Search for a specified mean nearest-neighbour distance among crystals that contain nitrogen

This memo describes a search among 14 crystals that contain nitrogen for one with a mean nearest-neighbour distance of 1.9946 Å, within 0.0200 Å. Candidates are calculated one by one with PBE in VASP 6.6.1.

Each candidate is listed below together with its known mean atomic mass.

```
candidate   structure  mean atomic mass (u)
Ga7As3N4          R3m                 54.92
SrSiN2         P4/nmm                 35.93
ZrCrMoN3         P3m1                 46.87
YGaN2          Pmc2_1                 46.66
Ge3N2             R3m                 49.18
Nb4CS2N         P-3m1                 57.72
HfSi5N8          R-3m                 30.78
Ta2Mo2CN        I-4m2                 96.64
CeNO4            Cmcm                 36.35
KCuPbN2         P-4m2                 67.57
Si2Ge3SnN8         P1                 36.06
Nb2SiN3         P-3m1                 42.65
Fe2NiNO          I4mm                 40.08
Al2B2PN3         P3m1                 18.57
```

Previous results for crystals that contain nitrogen suggest that a higher mean atomic mass is mostly accompanied by a larger mean nearest-neighbour distance. The next candidate is chosen on this basis.

Starting with Ga7As3N4, the calculation yields a mean nearest-neighbour distance of 2.0850 Å. The result lies above the target, so ZrCrMoN3 is taken next because of its lower mean atomic mass of 46.87 u. It gives 2.1363 Å. The value for ZrCrMoN3 departs from the target in the direction opposite to that expected. Factors other than the mean atomic mass are therefore involved. The search is continued. To lower the result, the next crystal has a lower mean atomic mass: SrSiN2, at 35.93 u. Its calculation gives 1.9957 Å. This is the crystal that was sought, and the search ends.